The aim was to find, among 11 crystals that contain sodium, one whose Young's modulus is 49 GPa to within 5 GPa, calculating candidates one after another with PBE in VASP. From earlier calculations, the candidates have the following values of formation energy.

| candidate | formation energy (eV/atom) |
|---|---|
| Na2BrCl (P4/mmm) | -1.5790 |
| Na2ClF (P4/mmm) | -2.1575 |
| Na3ICl2 (P-3m1) | -1.6512 |
| NaCuI2 (P4/mmm) | -0.6068 |
| NaZrTiBiO6 (Cm) | -2.4725 |
| NaLiNb2O4 (P-3m1) | -2.3383 |
| Na2AlInSi4O12 (C2) | -2.5624 |
| Na4I3Cl (Pm-3m) | -1.4472 |
| KNaZn2F6 (Fm-3m) | -2.4875 |
| Na2TeO4 (Fddd) | -1.3692 |
| NaLiSiH6 (F-43m) | -0.0823 |

Among crystals that contain sodium, a higher formation energy has mostly gone with a lower Young's modulus in earlier results, and this guides which candidate to try.

The first candidate is Na2BrCl, whose Young's modulus comes out as 32 GPa. As this falls short of the target, we moved to Na2ClF, a crystal with a lower formation energy (-2.1575 eV/atom), which gives 45 GPa. The target, 49 GPa, is thus matched within the tolerance, and the search ends with this crystal after two runs.